For ZnHgS2 (R3m), the aim is to find the share of Hg replaced by Mg at which the lattice parameter a comes to 3.9511 Å within 0.0030 Å. Calculations with PET-OMAD-S, carried out in UPET 0.3.1, settle the matter. Only the settings 0, 25, 50, 75 and 100 % are open to calculation, which means that the value in question has to be located within this fixed set.

A first calculation at 25 % yields 3.9276 Å. Being too low, this calls for a change of setting, but its direction cannot be told from one run. A second run at 50 % gives 3.9122 Å.

As the result has moved away from the target, the search turns back to 0 %, on the other side, where the result is 3.9510 Å. This lies within the tolerance, and the search ends here.